Our aim was to find a candidate among 11 crystals of space group Pna2_1 with a mean nearest-neighbour distance within 0.02 Å of 1.98 Å. The calculations were done one crystal at a time in MACE with MACE-MPA-0+D3(BJ). For every candidate the mean atomic mass is already known, and we list it here.

```
candidate,mean atomic mass (u)
MgGeN2,31.2
ScAlN2,25.0
MgSiN2,20.1
LiNbO3,29.6
SiO2,20.0
MgZnO2,30.4
Zn2NCl,45.1
LiH3CS3,14.8
MgSiSb2,74.0
ZnSiN2,30.4
ZnGeN2,41.5
```

Our choice was guided by earlier results for crystals of space group Pna2_1, where those with a higher mean atomic mass mostly also have a larger mean nearest-neighbour distance.

We started with MgSiN2, which gives 1.82 Å. This is lower than we want, so we went to MgZnO2, whose mean atomic mass of 30.4 u is higher. We get 1.97 Å. Since this is within the tolerance of the target, we can stop here.